I looked among 14 crystals that contain tantalum for a heat capacity at 300 K of 23.64 J/(K·mol of atoms), within 0.30 J/(K·mol of atoms). The heat capacity at 300 K was calculated for one candidate after another, with PET-OMAD-S in UPET 0.3.1. The table below lists the mean nearest-neighbour distance of each candidate, taken from earlier calculations.

| candidate | structure | mean nearest-neighbour distance (Å) |
|---|---|---|
| Hf2TaC3 | P-3m1 | 2.26 |
| TaB2 | P6/mmm | 2.00 |
| HfTaC2 | R-3m | 2.24 |
| TaCo2Ir | P4/mmm | 2.61 |
| Zr2TaB6 | R-3m | 2.02 |
| Ta2AlB6 | R-3m | 1.96 |
| TaRuN | P4/nmm | 2.13 |
| TaSi2 | P6_222 | 2.57 |
| TaSiBi | P4/nmm | 2.73 |
| HfTa3C4 | Pm-3m | 2.24 |
| TaPtSi | Pnma | 2.46 |
| TaNb3C4 | Pm-3m | 2.22 |
| Hf3TaC4 | Pm-3m | 2.28 |
| TiTa2B6 | R-3m | 1.97 |

I relied on a trend seen in earlier results for crystals that contain tantalum: where the mean nearest-neighbour distance is larger, the heat capacity at 300 K is mostly higher as well.

For the first candidate, HfTaC2, the heat capacity at 300 K is 18.66 J/(K·mol of atoms). Too low, so I looked for a larger mean nearest-neighbour distance and took TaSiBi (2.73 Å). The result is 23.40 J/(K·mol of atoms). So this is the crystal that the search was meant to find, reached after two runs.